Calculations with r2SCAN+D3(BJ)-ATM in the unnamed plane-wave code are used to find out which biaxial strain in the (0001) plane brings the volume per atom of CdCN2 (R-3m) to 13.006 Å³, to within 0.020 Å³. It should be kept in mind that runs are possible only at -1, -0.5, 0, +0.5 and +1 %.

The first run, at 0 %, gives 13.098 Å³. Because stretching a crystal usually gives it more volume, and the value at this point is too high, it makes sense to move to −1 %. This run gave 12.915 Å³.

Drawing a straight line through the last two results puts the target at about −0.50 %. The closest available setting is −0.5 %, and there the value is 13.007 Å³. The run at −0.5 % gives 13.007 Å³, which is close enough to 13.006 Å³. This took three runs.